We look for the strain along [001] under uniaxial stress that brings the band gap of AlAs (zinc blende) to 1.993 eV, within 0.010 eV, using G0W0@PBE calculations in VASP 6.6.1. Before these calculations, each structure was relaxed with PBEsol. The accessible settings are limited to 0, +1.5, +3 and +4.5 %.

First run: 0 %, giving 2.020 eV. With the first run at the edge of the range already too high, the remaining candidates all lie on one side. The next is +3 %, with 1.896 eV. The runs at 0 % and +3 % bracket the target. A run at +1.5 %, between them, gives 1.958 eV. Result: no setting qualifies. The neighbours 0 % and +1.5 % bracket 1.993 eV without reaching the tolerance. 0 % is nearer, with 2.020 eV. On a straight line between them, 1.993 eV is reached at about +0.7 %.